At which pressure does SrTa2Bi2O9 (I4/mmm) reach a lattice parameter c of 24.8351 Å, within 0.0400 Å? We settle this with PET-OMat-S calculations done in UPET 0.3.1. The calculations can be done at 0, 2, 4 and 6 GPa and at no other settings.

The search begins at 6 GPa, with a result of 24.3004 Å. Our current value was too low. Physics helps here: pressure usually shortens the lattice parameters. That fixes the side of the next setting, 4 GPa, and the run there gave 24.5605 Å. The last two runs define a straight line that crosses the target at about 1.9 GPa. At 2 GPa, the closest setting we can use, the result is 24.8452 Å. This lies close enough to the target value of 24.8351 Å, so no further runs are needed.